This search looks for the pressure that brings the volume per atom of ZrWSe5 (I4mm) to 37.690 Å³, with a tolerance of 0.800 Å³, using PBE calculations run in CP2K. The available settings for this search are 0, 1.5, 3 and 6 GPa, so the answer has to be taken from these alone.

At 6 GPa, the starting point, the result is 25.774 Å³. With the value too low, the choice of the next setting follows from the fact that pressure lowers the volume per atom. Accordingly, 3 GPa is tried next, and it yields 37.452 Å³. This is within the tolerance, and the search ends with two runs in total.